Searching crystals that contain titanium for a given degree of spin polarisation near the Fermi level

The question: which of 12 crystals that contain titanium has a degree of spin polarisation near the Fermi level of 85.27 %, within 3.00 %? We calculate the degree of spin polarisation near the Fermi level with PBEsol in Quantum ESPRESSO 7.5, one candidate at a time.

Earlier calculations give us the mean nearest-neighbour distance of every candidate, listed below.

```
candidate            mean nearest-neighbour distance (Å)
Ti2AlGaO6 (R3)                                     1.917
TiCrCN (P4/mmm)                                    2.051
BaTi3O6 (R32)                                      2.006
TiAl3O6 (R3)                                       1.881
TiTaN2O (Fmmm)                                     2.011
KTiPBr (R3m)                                       2.705
Hf2TiVN4 (Cmmm)                                    2.172
TiCoO3 (R-3)                                       1.904
TiCrO4 (Cmmm)                                      1.906
ScTiO3 (R3c)                                       1.999
TiAl4Ag2Mo (P4/mmm)                                2.698
TiNbO4 (P-4m2)                                     1.960
```

The choice is guided by earlier results for crystals that contain titanium, in which those with a larger mean nearest-neighbour distance mostly have a lower degree of spin polarisation near the Fermi level.

We begin with Ti2AlGaO6, which gives 99.88 %. Too high, so we move to a larger mean nearest-neighbour distance and try TiCrCN (2.051 Å), which gives 50.46 %. The last two results, joined by a straight line, suggest a mean nearest-neighbour distance of about 1.957 Å. Nearest among the rest is TiNbO4 with 1.960 Å, and it comes out at 84.46 %. So this is the crystal we wanted, and the search ends here.